The task is to find, among 9 crystals of space group P3m1 that contain platinum, one with a bulk modulus of 144 GPa, to within 2 GPa. Each candidate needs its own PET-OMat-S calculation in UPET 0.3.1. Previous calculations supply the formation energy of all candidates, listed below.

| candidate | formation energy (eV/atom) |
|---|---|
| Al2GaPt2 | −0.8613 |
| FeNiPt | −0.0690 |
| Mn3Co2PtSb3 | −0.1901 |
| Co6Pt2SiGe3 | −0.1855 |
| MnFePd9Pt | −0.1359 |
| NiPtIr2 | 0.0582 |
| AlCuPt2 | −0.3336 |
| MnFeCo9Pt | 0.0154 |
| CoCuPt | 0.0136 |

Past results for crystals of space group P3m1 that contain platinum guide the search. In these crystals a higher formation energy mostly means a higher bulk modulus.

For MnFePd9Pt, the first candidate, you obtain 150 GPa.

That is too high, so the next candidate has a lower formation energy: Co6Pt2SiGe3, with −0.1855 eV/atom. It gives 156 GPa.

With Co6Pt2SiGe3, the value moves the wrong way. The formation energy does not tell the whole story, so you keep searching. Since the value exceeds the target, AlCuPt2 comes next, with a lower formation energy of −0.3336 eV/atom. It gives 173 GPa.

The rule of thumb fails for AlCuPt2, whose result lies further from the target. Other factors besides the formation energy matter, and the search continues. To bring the value down, you take Al2GaPt2, with a lower formation energy (−0.8613 eV/atom), and obtain 145 GPa.

The value is close enough to 144 GPa, so this crystal is the answer.